The aim is to find the share of Al replaced by Cd at which Al4GaAs5 (Cm) has a maximum gap near the Fermi level of 1.4 eV, to within 0.1 eV. Calculations were performed with r2SCAN using VASP. Calculations are available only at the following settings: 0, 8.33, 12.5 and 25 %.

The first run, at 8.33 %, gives 1.7 eV. The value is higher than required. A second run, at 12.5 %, is needed to see which way it changes, and it gives 1.6 eV. A straight line through the last two runs reaches the target at about 20.8 %. The nearest available setting is 25 %, which gives 1.4 eV. As the result falls within the tolerance, the search is complete.